Identification of a crystal of prescribed ionisation energy among films that contain rubidium

An ionisation energy of 5.154 eV, to within 0.200 eV, is sought among 10 films that contain rubidium. One candidate at a time is calculated with PBE in Quantum ESPRESSO. Values of the mean nearest-neighbour distance are available for all candidates from earlier calculations. They are set out in the following table.

| candidate | crystal structure | film | mean nearest-neighbour distance (Å) |
|---|---|---|---|
| Cs4RbF5(010) | C2/m | 8.5 Å | 2.801 |
| CsRbS(111) | – | 9 Å, Cs at the surface | 3.417 |
| RbCuTe(100) | P4/nmm | 7.1 Å | 2.881 |
| RbF(001) | rock salt | 5.7 Å | 2.773 |
| CsRbGeF6(110) | F-43m | 12.7 Å | 2.104 |
| RbNaS(111) | – | 9 Å, Na at the surface | 3.304 |
| Rb2TiCl6(111) | Fm-3m | 11.8 Å | 2.613 |
| Rb2S(111) | – | 9 Å, Rb at the surface | 3.391 |
| RbKS(111) | – | 9 Å, K at the surface | 3.354 |
| RbAu(110) | CsCl type | 8.9 Å | 3.593 |

In earlier results for films that contain rubidium, the mean nearest-neighbour distance and the ionisation energy mostly change in opposite directions: a larger mean nearest-neighbour distance is accompanied by a lower ionisation energy. The choice of candidates follows this trend.

The search is begun with RbNaS(111), for which 4.136 eV is obtained. Too low a value calls for a smaller mean nearest-neighbour distance, and RbCuTe(100), with 2.881 Å, is calculated next, yielding 3.012 eV. The result for RbCuTe(100) moved away from the target, contrary to the rule of thumb, so the mean nearest-neighbour distance is evidently not the only factor. The search is continued. As the value lies below the target, CsRbGeF6(110) is selected, having a smaller mean nearest-neighbour distance of 2.104 Å. It gives 8.100 eV. A straight line through the last two results puts the target at a mean nearest-neighbour distance of about 2.554 Å. Of the remaining candidates, Rb2TiCl6(111) comes nearest (2.613 Å) and gives 6.734 eV. Since the result is too high, a larger mean nearest-neighbour distance is required. The candidate Cs4RbF5(010) (2.801 Å) gives 5.153 eV. This is the crystal that was sought, and the search ends after five runs.